# Screening films with (11-20) faces for a target surface energy

To find a crystal among 11 films with (11-20) faces whose surface energy equals 0.748 J/m² within 0.070 J/m², we calculated the surface energy candidate by candidate using PBEsol in the unnamed plane-wave code. The following table gives, for each candidate, the mean nearest-neighbour distance known from earlier calculations.

| candidate | crystal structure | film | mean nearest-neighbour distance (Å) |
|---|---|---|---|
| MgMnMo2N4(11-20) | P-3m1 | 5.7 Å | 2.002 |
| TaSiC2(11-20) | P3m1 | 4.8 Å | 1.903 |
| Ni2SbAs(11-20) | P-6m2 | 9.4 Å | 2.394 |
| Al5SbAs3P(11-20) | R3m | 8.1 Å | 2.432 |
| Ga2CO(11-20) | R3m | 8.2 Å | 1.917 |
| Ga2BSbAs2(11-20) | P3m1 | 9.7 Å | 2.268 |
| SiC2(11-20) | P3m1 | 4.4 Å | 1.638 |
| GaBSb2(11-20) | R3m | 8.0 Å | 2.346 |
| MgZnSe2(11-20) | R3m | 10.2 Å | 2.442 |
| ScInS2(11-20) | P6_3/mmc | 3.7 Å | 2.563 |
| MgZnO2(11-20) | R3m | 6.5 Å | 1.902 |

The choice of candidates was guided by earlier results for films with (11-20) faces, in which a larger mean nearest-neighbour distance mostly goes together with a lower surface energy.

The initial calculation, for TaSiC2(11-20), gives 2.298 J/m². This is above the target, so we turned to a crystal with a larger mean nearest-neighbour distance, namely MgZnSe2(11-20) (2.442 Å), which gives 0.438 J/m². A straight line through the last two results puts the target at a mean nearest-neighbour distance of about 2.352 Å. Of the candidates left, GaBSb2(11-20) comes nearest, with 2.346 Å. It gives 0.523 J/m². Going by a linear estimate through the last two results, the target lies at a mean nearest-neighbour distance near 2.092 Å. Among the remaining crystals, MgMnMo2N4(11-20) is closest with 2.002 Å, and it gives 2.918 J/m². A straight line through the last two results puts the target at a mean nearest-neighbour distance of about 2.314 Å. Of those left, Ga2BSbAs2(11-20) comes nearest (2.268 Å), and it gives 0.728 J/m². With agreement within the tolerance, this crystal is the one sought, found after five runs.